# Searching crystals that contain aluminium for a chosen minimum optical phonon frequency

Candidate by candidate, PBE calculations in VASP 6.6.1 test 9 crystals that contain aluminium for a minimum optical phonon frequency within 4 cm⁻¹ of 38 cm⁻¹.

The following table collects the bulk modulus of each candidate, as known from earlier calculations.

```
candidate     structure  bulk modulus (GPa)
YAl2InN4          P-42m                 146
TiAl2            I4/mmm                 101
YAlN2               R3m                 129
AlGa2AsP2          Imm2                  73
AlIn4As5            R3m                  51
Al4SbAs3          P-43m                  62
AlAg3        Cu3Au type                  96
AlGa3SbAs3         P3m1                  55
Al2Ga2Sb3As         R3m                  50
```

Earlier data on crystals that contain aluminium suggest that the bulk modulus and the minimum optical phonon frequency rise together: a higher bulk modulus mostly comes with a higher minimum optical phonon frequency. The choice of candidates follows this.

AlAg3 goes first, with a minimum optical phonon frequency of 87 cm⁻¹. Too high. We turn to Al4SbAs3, whose bulk modulus is lower at 62 GPa, and obtain 83 cm⁻¹. Since the value lies above the target, we choose Al2Ga2Sb3As for its lower bulk modulus, 50 GPa. Its result is 39 cm⁻¹. Al2Ga2Sb3As gives 39 cm⁻¹, close enough to 38 cm⁻¹, so we stop here.